**Target band gap for SnS2 (CdI2 type): search over pressure**

The pressure is sought at which SnS2 (CdI2 type) has a band gap of 0.89 eV, to within 0.02 eV. The band gap is calculated with PBEsol using the unnamed code. Runs can be performed at -2, -1, 0, 0.3, 0.7, 1.5, 3 and 7.5 GPa, and at no other setting.

The first run, at 0 GPa, gives 0.96 eV. This is above the target, and a single run does not show which way to go, so a second run is made at 0.3 GPa. It gives 0.93 eV.

The linear estimate from the last two runs is about 0.70 GPa. The run is made at 0.7 GPa, the nearest available setting, and gives 0.89 eV. The deviation from the target is within the tolerance. The search therefore ends.

Table of all runs, listed in the order in which they were carried out:

<table>
<tr><th>pressure (GPa)</th><th>band gap (eV)</th></tr>
<tr><td>0</td><td>0.96</td></tr>
<tr><td>0.3</td><td>0.93</td></tr>
<tr><td>0.7</td><td>0.89</td></tr>
</table>